Which strain along the line at right angles to a shortest lattice vector under uniaxial stress brings the mean nearest-neighbour distance of InSe (single layer) to 2.6452 Å, within 0.0004 Å, can be answered with PET-OMAD-S calculations in UPET, and that is what was done here. The choice is restricted to -1.2, 0, +1.2 and +2.4 %, since those are the only settings at which runs can be made.

Starting at 0 %, the calculation yields 2.6420 Å.
At this point the result is too low. We know that stretching a crystal usually moves its atoms apart, so the search moves to +1.2 %, and that run gives 2.6442 Å.
Since the value moved the right way but fell short, +2.4 % comes next and gives 2.6463 Å.
No available setting hits the target. The neighbouring settings +1.2 % and +2.4 % bracket 2.6452 Å, yet both miss it by more than the tolerance, with +1.2 % coming closest at 2.6442 Å. Interpolating linearly between them puts the target at roughly +1.8 %.